We used GPAW 26.7.0 with r2SCAN to work out which biaxial strain in its plane gave NbSnSe4 (single layer) a mean nearest-neighbour distance of 2.639 Å, allowing 0.001 Å either way. Only the settings 0, +1, +2 and +3 % are admissible for the calculations.

The first run, at 0 %, gave 2.630 Å. Since stretching a crystal usually moves its atoms apart, and our value was too low, we went to +1 % next. It came out at 2.635 Å. From the last two runs, a linear estimate gave about +1.8 %. We could not run exactly there, so we took +2 % and got 2.639 Å. That was within the tolerance, so we stopped there.

All of the runs from above are collected in the table below, first to last.

| strain (%) | mean nearest-neighbour distance (Å) |
|---|---|
| 0 | 2.630 |
| 1 | 2.635 |
| 2 | 2.639 |